## Search over biaxial strain in the (010) plane for a given volume per atom of AlIn2SbAs2 (Imm2)

This section determines, by PBE calculations in CP2K, the biaxial strain in the (010) plane that brings the volume per atom of AlIn2SbAs2 (Imm2) to 28.91 Å³ with a tolerance of 0.10 Å³. The available runs are restricted to -2.4, -1.2, 0, +1.2 and +2.4 %.

The search begins at 0 %, where the value is 29.89 Å³. It is known that stretching a crystal usually gives it more volume. With the present value too high, the search therefore moves to -2.4 %, which returns 28.95 Å³. This falls within tolerance, so the search is complete after two runs.